Here we look for a crystal among 11 crystals that contain phosphorus with a Debye temperature of 415.31 K, within 10.00 K, calculating the Debye temperature with PET-MAD-S 1.6 in UPET candidate by candidate. Earlier calculations already give the mean nearest-neighbour distance for every candidate, as listed here.

```
candidate,structure,mean nearest-neighbour distance (Å)
Ga4As3P,Pmm2,2.412
WMoBiP3,Cm,2.419
Al5As3P2,Imm2,2.405
Al5GaP6,P31m,2.368
Na2Mg2SbP,P4mm,2.808
GaAuAsP,Pm,2.377
AlGa5As4P2,Pmm2,2.415
Al7GaP4N4,P1,2.029
AlInP2,P3m1,2.415
Al2GaInP4,Pm,2.384
In4Sb2PN,R3m,2.510
```

Among crystals that contain phosphorus, a larger mean nearest-neighbour distance has mostly gone with a lower Debye temperature in earlier results. That is a useful guide for picking the next candidate.

First up is In4Sb2PN, with a result of 199.41 K. Since the result is below the target, a crystal with a smaller mean nearest-neighbour distance comes next. Al5GaP6, at 2.368 Å, gives 517.52 K. That is above the target. Next comes WMoBiP3, with a larger mean nearest-neighbour distance of 2.419 Å, and it gives 409.41 K. That is close enough to 415.31 K, which makes this the crystal the search was after.